There are 14 films that contain cadmium to choose from. We look for one with an ionisation energy of 5.0 eV, within 0.1 eV. The ionisation energy is calculated with LDA in the unnamed plane-wave code, one candidate at a time. The table below lists the mean nearest-neighbour distance of each candidate from earlier calculations.

| candidate | crystal structure | film | mean nearest-neighbour distance (Å) |
|---|---|---|---|
| MgCdS2(11-20) | P3m1 | 8.1 Å | 2.394 |
| Be2Cd2HgTe5(11-20) | R3m | 6.4 Å | 2.555 |
| Mg2ZnCdO4(11-20) | P3m1 | 4.9 Å | 1.915 |
| ZnCdSe2(11-20) | P3m1 | 4.1 Å | 2.388 |
| ScInCdO4(11-20) | R3m | 8.5 Å | 2.056 |
| ZnCdTeSe(11-20) | R3m | 6.3 Å | 2.490 |
| ZnCd2Te2Se(010) | Imm2 | 8.7 Å | 2.584 |
| Cd2HgSeS2(010) | Cm | 8.3 Å | 2.466 |
| Zn2CdHg2Te5(010) | Cm | 8.8 Å | 2.635 |
| Mg2CdHg2Te3S2(010) | Cm | 6.5 Å | 2.557 |
| CdSnTe2(11-20) | R-3m | 4.3 Å | 2.788 |
| MgCd3O4(10-10) | – | 12 Å, Mg at the surface | 2.040 |
| CdO(10-10) | wurtzite | 9.3 Å | 2.097 |
| CdPbTe2(11-20) | R-3m | 4.4 Å | 2.803 |

The choice is guided by earlier results for films that contain cadmium. In those, the mean nearest-neighbour distance and the ionisation energy mostly move in opposite directions. A larger mean nearest-neighbour distance therefore points to a lower ionisation energy.

ZnCd2Te2Se(010) is calculated first. Its ionisation energy is 5.3 eV.

Too high. We move to a larger mean nearest-neighbour distance and choose CdSnTe2(11-20) (2.788 Å). The result is 5.0 eV.

The tolerance is met. We have found the crystal we were looking for.